Searching crystals that contain phosphorus for a given effective hole mass

The aim is to find, among 9 crystals that contain phosphorus, one with an effective hole mass of 1.144 mₑ, within 0.090 mₑ. Candidates are calculated one by one with PBE+D3(BJ) in Quantum ESPRESSO.

Each candidate's minimum direct gap is already known from earlier calculations, as listed below.

| candidate | structure | minimum direct gap (eV) |
|---|---|---|
| Ga3P3H2 | R3m | 1.467 |
| Li2P3 | C2/m | 0.833 |
| B2PN | P-6m2 | 0.445 |
| LiPO3 | R3m | 3.384 |
| AlB5P3N3 | C2 | 1.822 |
| GaBP2 | R3m | 1.223 |
| AlB7P8 | Imm2 | 0.759 |
| B6PN5 | P-6m2 | 0.495 |
| LiPH2O2 | C2/m | 5.260 |

The choice is guided by earlier results for crystals that contain phosphorus: where the minimum direct gap is larger, the effective hole mass is mostly larger as well.

For B6PN5, the first candidate, the effective hole mass comes out as 0.106 mₑ. The last result is too low. A larger minimum direct gap points to AlB5P3N3 (1.822 eV), which gives 0.546 mₑ. Linear estimate: a minimum direct gap of about 3.626 eV. Nearest remaining candidate: LiPO3, at 3.384 eV. Result: 2.384 mₑ. After three runs, no match has been found. The results and the guiding rule place the minimum direct gap of the wanted crystal between 1.822 eV and 3.384 eV, but no untried candidate lies in that interval. The nearest value came from AlB5P3N3: 0.546 mₑ.